This part concerns MnIr (P4/mmm). Using SevenNet-l3i5 calculations in SevenNet, I search for the strain along [001] under uniaxial stress at which its density is 15.696 g/cm³, give or take 0.009 g/cm³. My runs are restricted to 0, +0.75, +1.5 and +2.25 %.

I started at 0 %, which gives 15.809 g/cm³. The value so far was too high. Since stretching a crystal usually lowers its density, I moved to +1.5 %, on the side this points to, and obtained 15.698 g/cm³. Since this is within the tolerance, no further runs were needed.